The volume per atom of KTi2BiO6 (Fm-3m) was calculated with Quantum ESPRESSO 7.5 at the PBE level for several values of the pressure, until a value of 11.929 Å³ was reached within 0.020 Å³. Only the settings 0, 2, 4, 6 and 8 GPa could be sampled in the calculations.

The first calculation, performed at 8 GPa, yielded 11.563 Å³. The value obtained so far was too low. Since pressure lowers the volume per atom, the search moved to 6 GPa, which gave 11.677 Å³. A straight line through the last two runs reaches the target at about 1.6 GPa. The nearest available setting, 2 GPa, gave 11.923 Å³. Agreement within the tolerance was thereby reached after three runs, and the search was ended.